Selection of a crystal by minimum direct gap from crystals of space group C2/m

The aim is to find which of 9 crystals of space group C2/m has a minimum direct gap of 1.880 eV, within 0.100 eV. The minimum direct gap is calculated with PBEsol in SIESTA 5.4.2, one candidate at a time. The calculations use structures relaxed with r2SCAN.

The table lists the known mean atomic mass of every candidate.

<table>
<tr><th>candidate</th><th>mean atomic mass (u)</th></tr>
<tr><td>ZrHfSn2S8</td><td>63.63</td></tr>
<tr><td>NbCuO3</td><td>40.89</td></tr>
<tr><td>Mg5ZnO6</td><td>23.57</td></tr>
<tr><td>Mg4ZnO5</td><td>24.26</td></tr>
<tr><td>YAl4N5</td><td>26.69</td></tr>
<tr><td>Y4SiO8</td><td>39.36</td></tr>
<tr><td>Ta8Ag2O21</td><td>64.49</td></tr>
<tr><td>TiO2</td><td>26.62</td></tr>
<tr><td>LuNbO4</td><td>55.31</td></tr>
</table>

The choice is guided by earlier results for crystals of space group C2/m: where the mean atomic mass is higher, the minimum direct gap is mostly smaller.

We start with ZrHfSn2S8, which gives 0.272 eV. Since the value falls short of the target, NbCuO3 follows, with a lower mean atomic mass (40.89 u) and a result of 1.192 eV. A straight line through the last two results puts the target at a mean atomic mass of about 23.88 u. Of those left, Mg5ZnO6 comes nearest (23.57 u) and gives 3.931 eV. The last two results, joined by a straight line, point to a mean atomic mass of about 36.54 u. The nearest candidate left is Y4SiO8 (39.36 u), which gives 3.473 eV. The search closes without a hit. Its rule and the data so far call for a mean atomic mass in the range 39.36 u to 40.89 u to reach 1.880 eV. No untried candidate lies in that range. The best result, from four runs, was 1.192 eV for NbCuO3.